### Dependence of the volume per atom of TiIrSi (Pnma) on strain along [010] under uniaxial stress

This search determines the strain along [010] under uniaxial stress that brings the volume per atom of TiIrSi (Pnma) to 14.754 Å³ (tolerance 0.005 Å³). Each run is a SevenNet-0 calculation in SevenNet. Runs are available only at 0, +1.2, +2.4 and +3.6 %.

The first run, at +1.2 %, gives 14.718 Å³.

The current value is too low, and stretching a crystal usually gives it more volume. This points to +2.4 % as the next setting. It gives 14.754 Å³. The search is complete after two runs, since this value is within the tolerance.